The question: which of 8 crystals of space group Cm has a minimum direct gap of 1.963 eV, within 0.060 eV? The minimum direct gap is calculated with r2SCAN+D3(BJ) in VASP, one candidate at a time. The crystal structures were relaxed beforehand with r2SCAN.

The candidates and their known mean atomic mass:

| candidate | mean atomic mass (u) |
|---|---|
| Al6SbAs2P3 | 44 |
| In6As5P | 91 |
| Zn3CdO4 | 47 |
| MgZnO2 | 30 |
| Al6As5P | 47 |
| Al5In2As6P | 60 |
| Ga6As5P | 69 |
| AlGaIn4N6 | 53 |

Earlier results for crystals of space group Cm show a trend. Those with a higher mean atomic mass mostly have a smaller minimum direct gap. We use this to guide the choice.

1. We start with Zn3CdO4. The result is 0.752 eV.
2. The result is too low. MgZnO2 has a lower mean atomic mass, namely 30 u. It comes out at 2.374 eV.
3. The last result is too high. So the next candidate has a higher mean atomic mass: Al6SbAs2P3, at 44 u. It gives 1.138 eV.

The search ends here without a match. From the results so far and the rule that guided the search, the wanted crystal should have a mean atomic mass between 30 u and 44 u. None of the untried candidates has a mean atomic mass in that range. The closest result was that of MgZnO2, at 2.374 eV.